Target: a minimum direct gap of 1.84 eV for WS2 (R3m), within 0.01 eV. The setting to vary is the biaxial strain in the (10-10) plane. All runs use LDA in FLEUR. Before these calculations, the structures had been relaxed with PBE+D3(BJ). The search is limited to -2, -1, 0, +1 and +2 %. Runs cannot be made at any other setting.

The first run is at 0 %. It gives 1.90 eV.
Too high so far. To find the direction, the next run is at -2 %. The result is 1.97 eV.
A linear estimate from the last two runs points to about +1.7 %. The closest setting that can be used is +2 %. The result there is 1.79 eV.
The last two runs suggest, on a straight line, a setting of about +0.9 %. The nearest available one is +1 %. At +1 %, the value is 1.85 eV.
This lies within the tolerance. The search took four runs.